At what biaxial strain in the (001) plane does Pd (fcc) reach a mean nearest-neighbour distance of 2.740 Å, to within 0.006 Å? Calculations with MEAM in LAMMPS answer this. We can run calculations at -3, -2, -1 and 0 % and at no other settings.

Starting at -1 %, the result is 2.722 Å.

The value so far is too low. Since stretching a crystal usually moves its atoms apart, the next run moves to 0 %, which gives 2.750 Å. Since -1 % and 0 % are next to each other among the settings and the target of 2.740 Å lies between their results, there is nothing further to try. Neither is within the tolerance. The nearer result is 2.750 Å, for 0 %, and a straight line between the two reaches the target at about -0.4 %.